At which biaxial strain in the (111) plane does the density of SiSn (zinc blende) reach 4.51 g/cm³, within 0.01 g/cm³? Calculations with GFN1-xTB in tblite are used to answer this question. Within this study, a crystal can be computed at -4.5, -3, -1.5 and 0 % only.

A first calculation at 0 % yields 4.44 g/cm³.

It is well established that stretching a crystal usually lowers its density. As the current result was too low, the setting −1.5 % was the sensible next choice, and it returned 4.51 g/cm³. That is close enough to the target of 4.51 g/cm³, so the search stops after two runs.